Question: at which biaxial strain in the (001) plane does the in-plane stress of NiCu2Sn (Amm2) reach 3.9 GPa, within 0.4 GPa? Calculations with PBEsol in VASP answer it. Only the settings -2, -1, +1 and +2 % are available for runs.

The first run, at -1 %, gives -2.2 GPa. So far the value is too low, and more stretching needs more tensile stress. Hence the next run uses +1 %. Result: 2.0 GPa. Drawing a straight line through the last two results puts the target near +1.9 %. The run at +2 %, the nearest setting, gives 4.0 GPa. This lies within the tolerance of the target, so no further run is needed. Total: three runs.